**Searching crystals that contain sulfur for a given formation energy**

So we have 11 crystals that contain sulfur to pick from. Target formation energy: -2.624 eV/atom, tolerance 0.090 eV/atom. Calculations are MACE-MPA-0+D3(BJ) in MACE 0.3.16, one crystal at a time. First, the mean atomic mass. We already have it for all of them:

```
candidate	mean atomic mass (u)
BaTiSO2 (P4/mmm)	49.85
ZrTi3S2O6 (C2/m)	32.91
Cd4Te2SeS (Cm)	101.98
Bi4S3O3 (C2)	98.01
ZrSn2S6 (C2/m)	57.89
ZrCdAu6S6 (R3)	112.70
Zn3CdS4 (P-43m)	54.60
K2NaNb3S9 (P3m1)	44.56
W2Mo2SeS7 (Pm)	71.91
BiSbTe2S (C2/m)	123.60
Sn4Se5S3 (Cm)	80.49
```

Earlier results on crystals that contain sulfur tell us something. Mean atomic masses and formation energies mostly rise together there. A higher mean atomic mass points to a higher formation energy. That guides the search.

For BiSbTe2S, the formation energy is -0.283 eV/atom. That's our starting point.

The value is too high, so we move to a lower mean atomic mass. We take K2NaNb3S9 (44.56 u) and get -1.001 eV/atom.

Too high. So next we want a lower mean atomic mass. That's ZrTi3S2O6, at 32.91 u. It gives -2.642 eV/atom.

So this is the crystal we were looking for.